# Locating a wanted volume per atom among crystals that contain hafnium

Which of 10 crystals that contain hafnium reaches a volume per atom of 20.125 Å³, within 0.300 Å³? To answer this, the volume per atom is calculated with PBE+D3(BJ) in the unnamed plane-wave code, one candidate after another. The mean atomic mass of each candidate is already known and is listed in the table below.

```
candidate    structure  mean atomic mass (u)
Hf4TeSeS6           Pm                 92.74
HfTe5             Cmcm                136.08
Zr3Hf2S10         C2/m                 63.42
HfPtS4            P2/m                 83.64
Hf2Te2SeS           Cm                120.54
Hf2ReWSe3S5         Pm                 93.69
HfSe2           Pca2_1                112.14
Hf2TaNbGe4        Pmmm                115.17
ZrHfSnSe6         P312                 95.81
ZrHf4Se8S2        P3m1                100.07
```

Earlier results for crystals that contain hafnium show that those with a higher mean atomic mass mostly have a larger volume per atom, and this trend guides the choice of candidates. For the first candidate, HfTe5, the result is 32.119 Å³. Because the value exceeds the target, HfPtS4 is tried next, since its mean atomic mass of 83.64 u is lower. It returns 19.842 Å³. This is accordingly the crystal that the search set out to find.